## Solution: a crystal among crystals of space group Cm with a set formation energy

Which of 13 crystals of space group Cm has a formation energy of -1.5640 eV/atom, within 0.1000 eV/atom? The formation energy is calculated with PBEsol in SIESTA, one candidate at a time. The mean atomic mass of every candidate is already known and is listed below.

| candidate | mean atomic mass (u) |
|---|---|
| Ge2Bi2Se5 | 106 |
| Ge2Bi2Te5 | 133 |
| Sc2Al3GaN6 | 27 |
| Mg2SiGeO6 | 25 |
| Mg6Te3SeS2 | 56 |
| AlGaB3P3N2 | 25 |
| Al5InP6 | 36 |
| TaNbSb2As2 | 111 |
| FePd3B4 | 52 |
| Ge2Bi2S5 | 80 |
| SiGe2Sn | 73 |
| Lu3GaO6 | 69 |
| MgZn2O3 | 34 |

The choice is guided by earlier results for crystals of space group Cm, in which a higher mean atomic mass mostly comes with a higher formation energy.

Our first choice is Ge2Bi2Te5, and its formation energy is -0.1028 eV/atom.

The result is above the target. We therefore turn to a crystal with a lower mean atomic mass, namely Ge2Bi2S5 (80 u), and obtain -0.4133 eV/atom.

Too high. A lower mean atomic mass should help, so the next candidate is Al5InP6, with a mean atomic mass of 36 u. It gives -0.5028 eV/atom.

This is too high, so the next candidate should have a lower mean atomic mass: Mg2SiGeO6, with 25 u. It gives -2.4887 eV/atom.

From a straight line through the two latest results, we expect the target near a mean atomic mass of 30 u. The nearest remaining candidate is Sc2Al3GaN6, with 27 u, which gives -1.5419 eV/atom.

Its value matches the target of -1.5640 eV/atom within the tolerance, and the search stops after five runs.